At which pressure does the density of Ni4B3 (Pnma) reach 7.94 g/cm³, within 0.01 g/cm³? Calculations with PET-OMAD-S in UPET answer this. No setting other than 0, 3, 6 and 9 GPa can be run.

The first run, at 0 GPa, gives 7.77 g/cm³. With the value too low and given that pressure raises the density, the search continues at 6 GPa: 7.94 g/cm³. The target, 7.94 g/cm³, is met within tolerance, and the search ends.